Of 14 films that contain cadmium, one with a surface energy of 0.40 J/m², within 0.01 J/m², is sought. Each candidate is calculated in turn with PET-MAD-S 1.6+D3(BJ) in UPET.

Earlier calculations give the following values of mean nearest-neighbour distance for the candidates.

| candidate | crystal structure | film | mean nearest-neighbour distance (Å) |
|---|---|---|---|
| Zn3Cd2S5(11-20) | R3m | 5.9 Å | 2.32 |
| MgCd2O3(11-20) | P3m1 | 3.5 Å | 1.96 |
| ZnCd2SeS2(11-20) | P3m1 | 8.3 Å | 2.40 |
| Cd3Hg2SeS4(100) | I-4m2 | 8.3 Å | 2.49 |
| HgCdTe2(11-20) | R3m | 7.0 Å | 2.78 |
| CdHg4Te5(11-20) | R3m | 6.9 Å | 2.79 |
| Zn2CdS3(100) | I-4m2 | 3.9 Å | 2.28 |
| CdZnS2(11-20) | R3m | 5.9 Å | 2.33 |
| Cd4HgTe4Se(010) | Imm2 | 11.4 Å | 2.74 |
| Zn4CdSe5(11-20) | R3m | 6.1 Å | 2.42 |
| ZnCdSb3I(010) | Cc | 5.0 Å | 2.71 |
| Cd2SeS(11-20) | P3m1 | 6.4 Å | 2.51 |
| ZnBe3Cd2Te3Se3(10-10) | P31m | 12.2 Å | 2.34 |
| CdHgS2(100) | Pmn2_1 | 8.5 Å | 2.48 |

The choice is guided by earlier results for films that contain cadmium, in which those with a larger mean nearest-neighbour distance mostly have a lower surface energy. First candidate: CdZnS2(11-20), with a surface energy of 0.62 J/m². Above the target, so the choice moves to a larger mean nearest-neighbour distance. ZnCdSb3I(010) (2.71 Å) gives 0.44 J/m². The last two results, joined by a straight line, place the target near a mean nearest-neighbour distance of 2.79 Å. CdHg4Te5(11-20), with 2.79 Å, comes nearest and gives 0.34 J/m². The linear estimate for the mean nearest-neighbour distance is about 2.74 Å, and of the remaining candidates Cd4HgTe4Se(010) comes nearest, with 2.74 Å. It gives 0.42 J/m². Linear estimate from the last two results: mean nearest-neighbour distance about 2.75 Å. Closest remaining candidate: HgCdTe2(11-20), at 2.78 Å. Result: 0.37 J/m². Result: no crystal found. From the results so far and the rule that guided the search, the wanted crystal should have a mean nearest-neighbour distance between 2.74 Å and 2.78 Å. No untried candidate lies in this interval. Closest result: Cd4HgTe4Se(010), with 0.42 J/m².